**Finding the strain along [100] under uniaxial stress that gives NiPd2RuSi4 (Pm) a target transverse strain**

The target here is a transverse strain of 0.87 % for NiPd2RuSi4 (Pm), accepted within 0.09 %. Runs at different values of the strain along [100] under uniaxial stress are calculated with MACE-MPA-0 in MACE until one meets it. Runs are available only at the following settings: -2.4, -1.2, +1.2 and +2.4 %.

The first run, at +1.2 %, gives -0.42 %. So far the value is too low. It is known that a crystal that is stretched in one direction usually shrinks across it, and this points to -1.2 % as the next setting. The run there returns 0.44 %. A linear estimate from the last two results places the target near -2.4 %. The next run is therefore at -2.4 %, the closest setting available, and it gives 0.90 %. This result is within the tolerance, so the search ends here.